Search among crystals of three elements by maximum zone-centre phonon frequency without LO shift

A maximum zone-centre phonon frequency without LO shift of 551 cm⁻¹, within 30 cm⁻¹, is the target for a search among 11 crystals of three elements. Each candidate is calculated in turn with LDA in CP2K.

For each candidate, the bulk modulus has been obtained in earlier calculations. The values are as follows.

| candidate | bulk modulus (GPa) |
|---|---|
| Zn5HgS6 (P3m1) | 81.4 |
| Al2GeSe (I-42d) | 63.0 |
| GeSn6C (Pm) | 55.0 |
| Si6SnC (R3m) | 103.4 |
| Cu3Ag3Sn2 (Pmm2) | 118.3 |
| TiSiO4 (F-43m) | 121.0 |
| In3SbP2 (P3m1) | 59.6 |
| AlIn2Bi3 (P3m1) | 41.9 |
| Sc2InN3 (P-3m1) | 215.3 |
| In2PBr (R3m) | 26.0 |
| B4PN3 (P-6m2) | 110.1 |

Earlier results for crystals of three elements show that those with a higher bulk modulus mostly have a higher maximum zone-centre phonon frequency without LO shift. For crystals of three elements, this is used to guide the choice.

For TiSiO4, the first candidate, a maximum zone-centre phonon frequency without LO shift of 1087 cm⁻¹ is obtained. With the result too high, In3SbP2 is calculated next, as its bulk modulus of 59.6 GPa is lower. The value obtained is 320 cm⁻¹. A straight-line estimate through the last two results gives a bulk modulus of about 78.1 GPa. The nearest remaining candidate, Zn5HgS6 at 81.4 GPa, yields 354 cm⁻¹. With the result too low, Si6SnC is calculated next, as its bulk modulus of 103.4 GPa is higher. The value obtained is 579 cm⁻¹. This result is close enough to 551 cm⁻¹, and the crystal is taken as the one sought. In total, four runs were made.